This memo tracks a search on MoSe2 (P6_3/mmc). The number of layers is varied until the electron affinity is 4.386 eV within 0.020 eV. All runs use LDA in GPAW 26.7.0. Geometry relaxation was done with a different method, PBE+D3(BJ), before these calculations. Results can be obtained only for 1, 2, 3 and 4 layers.

Start at 4 layers. Result: 4.423 eV. Too high on the first run, which used an end setting. The remaining settings all lie on one side. Next: 2 layers. Result: 4.280 eV. The results at 2 layers and 4 layers bracket the target. We run at 3 layers. Result: 4.379 eV. The result is close enough to 4.386 eV. The search ends here, after three runs.

The runs above are summarized in the table below, oldest first.

```
layers,electron affinity (eV)
4,4.423
2,4.280
3,4.379
```